The question is at which strain along [0001] under uniaxial stress the mean nearest-neighbour distance of Si3Ge3N8 (R3) comes to 1.7599 Å, within 0.0008 Å. It is settled by PBEsol calculations run in VASP. The settings open to us are limited to -3, -1.5, 0, +1.5 and +3 %.

Starting at 0 %: 1.7651 Å.

Current result too high, and stretching a crystal usually moves its atoms apart, so the search moves to -1.5 %. Result: 1.7616 Å.

The last change moved toward the target without reaching it, so -3 % is next and gives 1.7575 Å.

The target of 1.7599 Å is bracketed by -3 % and -1.5 %, adjacent settings whose results both fall outside the tolerance. The nearer one is -1.5 % (1.7616 Å). By straight-line interpolation the target would be reached at about -2.1 %.